### Finding the pressure at which ZrTi2VSi4 (Pmm2) has a desired lattice parameter a

Using CP2K with LDA, we searched for the pressure that brought the lattice parameter a of ZrTi2VSi4 (Pmm2) to 3.493 Å, within a tolerance of 0.009 Å. Only the settings 0, 4, 8 and 16 GPa were available for the calculations.

We started at 0 GPa and obtained 3.549 Å. The next step followed from the fact that pressure usually shortens the lattice parameters. Given that the value so far was too high, 8 GPa was evaluated and produced 3.512 Å.

Since the last change was in the correct direction but too small, we continued to 16 GPa and obtained 3.469 Å. No available setting met the target. The target of 3.493 Å lay between the results for 8 GPa and 16 GPa, which are neighbouring settings, but neither result fell within the tolerance. The closest was 8 GPa, with 3.512 Å. Linear interpolation between the two results placed the target at about 11.5 GPa.